Matching a required volume per atom among crystals that contain palladium

Task: find which of 12 crystals that contain palladium has a volume per atom of 14.49 Å³, within 0.20 Å³. Volume per atom is calculated one candidate at a time with LDA in GPAW.

Known mean atomic mass for all candidates is listed below.

\begin{tabular}{lrr}
\hline
candidate & structure & mean atomic mass (u) \\
\hline
LuPd2Sn & Heusler & 127 \\
Li2Zn4PdPt & R-3m & 72 \\
PdSi2 & fluorite & 54 \\
SrCaPd4P4 & Cmmm & 68 \\
PdPtAs4 & P2\_1/c & 100 \\
Pd6Si2Ge & P-62m & 85 \\
Ti3Pd3Si2Ge & P-62m & 66 \\
FePd3 & Cu3Au type & 94 \\
Pd2Ge & P-62m & 95 \\
Cu2AuPdSn2 & I4mm & 111 \\
AuPdSnSb & P3m1 & 136 \\
PdGe2 & fluorite & 84 \\
\hline
\end{tabular}

Earlier results for crystals that contain palladium show that those with a higher mean atomic mass mostly have a larger volume per atom. This guides the choice of the next candidate. First run: AuPdSnSb, giving 20.77 Å³. The value is too high. Ti3Pd3Si2Ge, whose mean atomic mass is lower at 66 u, gives 14.45 Å³. That meets the target within the tolerance. This crystal is the one sought, and the search ends here.